We search for the biaxial strain in the (0001) plane at which the mean nearest-neighbour distance of BiSbTeSe2 (R3m) reaches 2.920 Å within 0.001 Å, computing each run with PBE+D3(BJ) in VASP. Runs are possible only at -1.5, -0.75, 0, +0.75 and +1.5 %, and the search therefore stays within this set.

We start at 0 % and obtain 2.907 Å. So far the value is too low. We know that stretching a crystal usually moves its atoms apart. The next run therefore uses +0.75 % and returns 2.914 Å. Drawing a straight line through the last two results, we expect the target at about +1.39 %. The run at +1.5 %, the nearest setting, yields 2.920 Å. The value falls within the tolerance. We stop the search.